**Search for a specified refractive index in crystals of space group F-43m that contain chlorine**

Which of 12 crystals of space group F-43m that contain chlorine has a refractive index of 2.18, within 0.02? We answer this by calculating the refractive index of one candidate after another with PBEsol in VASP.

For each candidate, the band gap from earlier calculations is given below.

```
candidate,band gap (eV)
CsRbSnCl6,2.53
CsRbTl2Cl6,0.69
CsRbPdCl6,1.31
CsKAgSbCl6,1.10
Li4ZnCdCl8,3.86
CsKSnCl6,2.49
RbKPtCl6,1.75
CsRbAgSbCl6,1.11
CsTlSnCl6,2.46
CsRbPtCl6,1.88
CsRbNaYCl6,5.06
CsRbLiInCl6,2.91
```

Earlier results for crystals of space group F-43m that contain chlorine show that those with a larger band gap mostly have a lower refractive index. This guides the choice of candidates.

CsTlSnCl6 is calculated first and gives a refractive index of 1.86. To raise the result, we select CsRbTl2Cl6, with a smaller band gap of 0.69 eV. Its value is 2.32. The linear estimate from the last two results places the target near a band gap of 1.23 eV. The closest remaining candidate is CsRbPdCl6, at 1.31 eV, which yields 1.90. Linear estimation from the last two results points to a band gap of about 0.90 eV. We take CsKAgSbCl6, whose band gap of 1.10 eV is the closest available, and obtain 2.18. The search is thus complete after four runs, with this crystal as the result.